# Search over biaxial strain in the plane normal to [001] for a set volume per atom in Ge2Sb2Te5 (P-3m1)

For Ge2Sb2Te5 (P-3m1), the biaxial strain in the plane normal to [001] is varied until the volume per atom comes within 0.03 Å³ of 30.98 Å³. All runs use PBE in the unnamed code. The settings that can be computed are -1.51, -0.89, 0 and +2.15 %.

Starting at 0 % gives a value of 31.28 Å³. A value that is too high calls for a change of setting. It is known that stretching a crystal usually gives it more volume. This points to −1.51 %. With −1.51 %, the value is 30.88 Å³.

The last two points, joined by a straight line, meet the target at about −1.13 %. The closest setting on offer is −0.89 %. There the value is 31.05 Å³. The results for −1.51 % and −0.89 % lie on either side of 30.98 Å³. These two settings are neighbours, so nothing lies between them. Neither is close enough. −0.89 % comes closest, with 31.05 Å³. Interpolating in a straight line gives about −1.15 %.